# Which of the films with (110) faces reaches the wanted surface energy

Out of 10 films with (110) faces, one with a surface energy of 0.54 J/m² is sought, within 0.06 J/m². Each candidate is calculated in turn with PET-MAD-S 1.6+D3(BJ) in UPET. The mean nearest-neighbour distance of each candidate is known from earlier calculations:

| candidate | crystal structure | film | mean nearest-neighbour distance (Å) |
|---|---|---|---|
| BeS(110) | zinc blende | 20.7 Å | 2.0766 |
| GaCuSe2(110) | I-42d | 5.9 Å | 2.3516 |
| ScAlN2(110) | P4/mmm | 4.3 Å | 2.0354 |
| LaSO(110) | Cmce | 5.4 Å | 2.1452 |
| CuInS2(110) | I-42d | 5.9 Å | 2.2801 |
| CdSnAs2(110) | I-42d | 6.5 Å | 2.5902 |
| AlCuS2(110) | I-42d | 5.7 Å | 2.2052 |
| InAlN2(110) | I-42d | 10.0 Å | 1.9138 |
| NaBr(110) | rock salt | 6.3 Å | 2.9024 |
| NbP(110) | I4_1md | 7.0 Å | 2.4459 |

Previous results for films with (110) faces suggest a link: a larger mean nearest-neighbour distance mostly comes with a lower surface energy. The choice of candidates follows this.

The search starts with AlCuS2(110), which gives 0.77 J/m². That is too high, so the next candidate has a larger mean nearest-neighbour distance: CuInS2(110), with 2.2801 Å. It gives 0.68 J/m². A linear estimate through the last two points gives a mean nearest-neighbour distance of about 2.3966 Å. The nearest candidate still untried is GaCuSe2(110), at 2.3516 Å, and it gives 0.58 J/m². That settles it: this is the crystal that was looked for.